Which of 14 crystals that contain nickel has a mean nearest-neighbour distance of 2.547 Å, within 0.010 Å? Each candidate is calculated in turn. The calculations use r2SCAN in the unnamed plane-wave code.

The mean atomic mass of every candidate is already known. It is listed below.

| candidate | structure | mean atomic mass (u) |
|---|---|---|
| Lu3YNi4Sb4 | P-43m | 111 |
| ZrNi2Si2 | I4/mmm | 53 |
| ZnNiSb | half-Heusler | 82 |
| ZrNi4Sn | F-43m | 74 |
| NiIrSi | half-Heusler | 93 |
| MgNi2Sn | Heusler | 65 |
| YNi2Ge2 | I4/mmm | 70 |
| CaNi2Ge2 | I4/mmm | 61 |
| BaSrNi2S6 | P-3m1 | 53 |
| CdNiTeSe | R3m | 94 |
| LuY3Ni4Sb4 | P-43m | 97 |
| NiAgW2 | Pmmm | 134 |
| CaZnNiP2 | I-4m2 | 45 |
| Ni4PdPt2 | R3m | 104 |

Among crystals that contain nickel, a higher mean atomic mass mostly goes with a larger mean nearest-neighbour distance. Earlier results show this. The choice of candidate follows from it. The search starts with NiIrSi. The result is 2.383 Å. The result is below the target. So a crystal with a higher mean atomic mass comes next: NiAgW2, at 134 u. It yields 2.579 Å. The result is above the target. So a crystal with a lower mean atomic mass comes next: Lu3YNi4Sb4, at 111 u. It yields 2.699 Å. Against the rule of thumb, Lu3YNi4Sb4 moved the value away from the target. The mean atomic mass does not settle everything. The search carries on. Since the result is above the target, the next candidate was CdNiTeSe, with a lower mean atomic mass of 94 u. This gave 2.435 Å. The last two results suggest, on a straight line, a mean atomic mass of about 101 u. The nearest candidate still open is Ni4PdPt2 (104 u). Its result is 2.543 Å. The match is found. The search ends here, after five runs.